Finding the biaxial strain in the (110) plane at which GaCuSe2 (I-42d) has the desired band gap

The aim is to find the biaxial strain in the (110) plane at which the band gap of GaCuSe2 (I-42d) comes to 0.365 eV, within 0.006 eV. Calculations with TM in VASP 6.6.1 are used for this. The structures used were those relaxed previously with r2SCAN, a separate method. The runs are restricted to the settings 0, +0.75, +1.5 and +2.25 %. Intermediate values cannot be computed.

The search begins at 0 %, with a result of 0.403 eV.

Since the first run was made at an extreme setting and returned a value that was too high, the search can continue in one direction only. The next run used +0.75 % and gave 0.366 eV.

The target is 0.365 eV, and this result falls within the tolerance. The search ends after two runs.